This search looks for the biaxial strain in the (001) plane that brings the volume per atom of NiCu2Ag (P2) to 12.92 Å³, to within 0.03 Å³, using PBEsol calculations in the unnamed code. The workflow accepts 0, +1.5, +3 and +4.5 % as settings and no others.

The search starts at +4.5 %, where the result is 13.14 Å³.

It is known that stretching a crystal usually gives it more volume. As the value so far is too high, +3 % is the appropriate next setting. It yields 12.92 Å³. The result matches the target 12.92 Å³ within the tolerance, so no further runs are needed.